### MoTeO6 (Pmn2_1): locating a target in-plane stress as a function of biaxial strain in the (010) plane

The biaxial strain in the (010) plane required for the in-plane stress of MoTeO6 (Pmn2_1) to reach 4.44 GPa, within a tolerance of 0.50 GPa, is located by a series of rev-vdW-DF2 runs in VASP. The search was confined to the discrete settings -2, -1, +1 and +2 %.

The search is started at -2 %, where -5.27 GPa is obtained. The value obtained so far was too low. Since more stretching needs more tensile stress, the search was moved to +1 %, where 2.38 GPa was obtained. Linear estimation based on the last two runs gives a setting of about +1.8 %. The run at +2 %, the closest available, results in 4.52 GPa. The tolerance is therefore satisfied, and the search was completed after three runs.

The runs are summarized below in chronological order.

```
strain (%)  in-plane stress (GPa)
-2                          -5.27
1                            2.38
2                            4.52
```